Target density of states near the Fermi level of Ni3Pd2Pt3Si4 (Pm) and the corresponding share of Pt replaced by Ir

The aim is to establish, by PBE calculations in the unnamed code, the share of Pt replaced by Ir at which the density of states near the Fermi level of Ni3Pd2Pt3Si4 (Pm) equals 0.304 states/eV per atom to within 0.010 states/eV per atom. Calculations can only be run at the following settings: 0, 33.3, 66.7 and 100 %.

A first calculation at 66.7 % yields 0.347 states/eV per atom.

Too high, and the direction is not yet known, so a second point was taken at 0 %, giving 0.212 states/eV per atom.

On a linear estimate the target lies at roughly 45 %, so the next run was at 33.3 %. It gives 0.297 states/eV per atom.

The value falls within tolerance, which concludes the search after three runs.

The runs described above are listed below in the order in which they were carried out.

```
share replaced (%)  DOS within 0.4 eV of the Fermi level (states/eV per atom)
66.7                                                                    0.347
0                                                                       0.212
33.3                                                                    0.297
```